At which biaxial strain in the (001) plane does the density of Cd3Ni3Au2 (Pmmm) reach 12.094 g/cm³, within 0.010 g/cm³? This is answered with r2SCAN calculations in the unnamed code. Possible runs are restricted to the settings -0.8, 0, +0.8 and +1.6 %.

Run 1 is at 0 %. It gives 12.166 g/cm³.

So far the result is too high. From physics we know that stretching a crystal usually lowers its density. Following that, the next run is at +0.8 %, which gives 12.092 g/cm³. With this, the target 12.094 g/cm³ is met within the tolerance. The search is complete.